**Searching among crystals that contain gallium for a given formation energy**

Among 12 crystals that contain gallium, we seek one with a formation energy of −0.2631 eV/atom (within 0.0500 eV/atom). Candidates are calculated singly, with LDA in CP2K 2026.2, until one meets this. The mean atomic mass of each candidate is known already. The values are these:

```
candidate      structure  mean atomic mass (u)
ScGaIn4N6           P3m1                    55
GaIn2Te3            C2/m                   114
GaB2AsN4              Pm                    28
Ga4InSbN4            R3m                    57
ScAl6Ga4InN12         P1                    32
GaAlN2             P-4m2                    31
Al3GaInN5            R3m                    34
Ga2Bi2Te3           R-3m                   134
Ga2SbN              P3m1                    69
GaSe               P-6m2                    74
GaIn4SbAs4          Imm2                    95
AlGa2Cu3O6          C2/m                    38
```

Earlier results for crystals that contain gallium show that those with a higher mean atomic mass mostly have a higher formation energy. This guides the choice of the next candidate. We start with GaB2AsN4. Its formation energy is −0.3919 eV/atom. That is too low, so the next candidate is a crystal with a higher mean atomic mass: AlGa2Cu3O6, whose mean atomic mass is 38 u. It gives −1.7982 eV/atom. Contrary to the rule of thumb, AlGa2Cu3O6 takes us further from the target. Clearly mean atomic mass is not the only factor, and we continue. Since the value falls short of the target, the next candidate should have a higher mean atomic mass. This is Ga2Bi2Te3, at 134 u, which yields −0.1396 eV/atom. The result is above the target. We therefore move to a lower mean atomic mass and take GaIn2Te3 (114 u), which gives −0.2866 eV/atom. That matches the target, −0.2631 eV/atom, and the search ends here.